**Finding the biaxial strain in the (001) plane that gives ZrMoN2 (C2/m) the wanted in-plane stress**

This memo describes a search for the biaxial strain in the (001) plane at which ZrMoN2 (C2/m) has an in-plane stress of -6.662 GPa, within 0.600 GPa. Each run is a calculation with PET-MAD-S 1.6 in UPET 0.3.1. Runs are possible at -1.6, -0.8, +0.8 and +1.6 % and at no other setting.

Starting at +0.8 %, the calculation gives 2.928 GPa.

With the result too high, the choice of the next setting follows from the fact that more stretching needs more tensile stress. Running -0.8 % gives -2.997 GPa.

Drawing a straight line through the last two results gives about -1.79 % for the target. The closest setting that can be run is -1.6 %. It gives -6.322 GPa.

This meets the tolerance, and no further runs are needed.